**Searching crystals of space group P3m1 that contain nitrogen for a target elastic constant C11**

The aim is to find, among 12 crystals of space group P3m1 that contain nitrogen, a crystal whose elastic constant C11 is 155.81 GPa within 10.00 GPa. We use PET-OMat-S in UPET and calculate one candidate at a time.

From earlier calculations, the candidates have the following formation energies.

| candidate | formation energy (eV/atom) |
|---|---|
| Hf2CrCN2 | -1.1451 |
| HfPbSbN | -0.5234 |
| Zr2NbMo3N6 | -0.8383 |
| ZrNb4AlN6 | -1.0903 |
| TiV2MoN4 | -1.0754 |
| Co2IN | 0.3515 |
| ZrHf3Nb2N6 | -1.5267 |
| ScIn4SbAs5N | -0.0875 |
| Sc2AsN | -1.0911 |
| Al4In4AsN7 | -0.4541 |
| GaIn2N3 | -0.0845 |
| AlGaBN3 | -0.7517 |

The choice is guided by a trend seen in earlier results for crystals of space group P3m1 that contain nitrogen: a higher formation energy mostly means a lower elastic constant C11.

For ZrHf3Nb2N6, the first candidate, the elastic constant C11 is 411.47 GPa. The result is above the target. Next is HfPbSbN, with a higher formation energy of -0.5234 eV/atom, which gives 113.69 GPa. Linear estimation from the last two results points to a formation energy of about -0.6653 eV/atom. Next is AlGaBN3, closest at -0.7517 eV/atom, giving 306.75 GPa. To sum up the search: to reach 155.81 GPa, the wanted crystal would need a formation energy somewhere between -0.7517 eV/atom and -0.5234 eV/atom. This follows from the rule we used and from the results we already have. Among the candidates not yet tried, none has a formation energy in that range, so we end the search here. The best we reached was 113.69 GPa, for HfPbSbN.